## Dependence of the maximum zone-centre vibration frequency of Si (I4/mmm) on share of Si replaced by Ge

The aim is to find the share of Si replaced by Ge at which Si (I4/mmm) has a maximum zone-centre vibration frequency of 481.26 cm⁻¹ within 10.00 cm⁻¹, using Tersoff calculations in LAMMPS 22 Jul 2025. Runs are available only at 0, 25, 62.5, 87.5 and 100 %.

At 0 %, the starting point, the result is 582.97 cm⁻¹.

A run at one limit of the range gave a value that is too high. The search can only move inward from there. Next comes 62.5 %, with a result of 481.38 cm⁻¹. This meets the target of 481.26 cm⁻¹ within the allowed deviation. No further runs are needed.